Objective: identify which of 14 crystals of space group Pm has a minimum direct gap of 3.575 eV, within 0.070 eV. The minimum direct gap is calculated with LDA in GPAW, one candidate at a time. Structural relaxation was done separately, with PBE, prior to these calculations.

Each candidate's mean atomic mass is available in advance, as listed:

| candidate | mean atomic mass (u) |
|---|---|
| HfSiGeN4 | 48 |
| BaSr7Zn4S12 | 58 |
| Al3InN4 | 31 |
| YAl3O6 | 27 |
| AlGa2TlP4 | 62 |
| MgZnGe2O4 | 37 |
| GaAl3As4 | 56 |
| Pb2TeS | 144 |
| HfMoO5 | 51 |
| Hf2GeN4 | 69 |
| Zr3Si3N8 | 34 |
| Al3BiO6 | 39 |
| Y3Al3In2N8 | 43 |
| AlGa2InP4 | 51 |

Earlier results for crystals of space group Pm show that a higher mean atomic mass mostly goes with a smaller minimum direct gap. This guides the choice among crystals of space group Pm.

AlGa2TlP4 is calculated first. Its minimum direct gap is 0.574 eV. To raise the value, a crystal with a lower mean atomic mass is taken: YAl3O6, at 27 u. Its result is 3.533 eV. This crystal is the one sought. The search is complete.